The question here is simple: which strain along [010] under uniaxial stress gives Ba2LaNbO6 (C2/m) a volume per atom of 16.12 Å³, to within 0.01 Å³? We answer it step by step with r2SCAN calculations in the unnamed code. Each calculation has to use one of the settings listed here: -1, 0, +1 and +2 %.

Starting at 0 %, we obtain 16.19 Å³. With the value currently too high, we can use the fact that stretching a crystal usually gives it more volume. This points us to -1 %, which gives 16.12 Å³. That is close enough to the target of 16.12 Å³, and we can stop.